This search targets a density of 7.69 g/cm³ (within 0.60 g/cm³) among 13 crystals of space group P6_3/mmc. I calculate candidates one by one with revPBE in VASP 6.6.1. The mean atomic mass is already known for every candidate and is listed below.

```
candidate	mean atomic mass (u)
Nb	93
Na	23
SrMg2	45
Sb	122
Ru	101
In	115
Cu	64
Al	27
Ir	192
Ni	59
Y	89
W	184
Pb	207
```

In earlier results for crystals of space group P6_3/mmc, candidates with a higher mean atomic mass mostly showed a higher density. I choose the next candidate accordingly.

The first candidate is Y, for which I obtain 4.40 g/cm³.

The result falls short of the target. I therefore choose In, whose mean atomic mass is higher at 115 u, and obtain 6.71 g/cm³.

A straight line through the last two results puts the target at a mean atomic mass of about 126 u. Of the remaining candidates, Sb (122 u) comes closest and gives 7.27 g/cm³.

This crystal matches the target of 7.69 g/cm³ within the tolerance, so it is the one I was looking for. The search took three runs.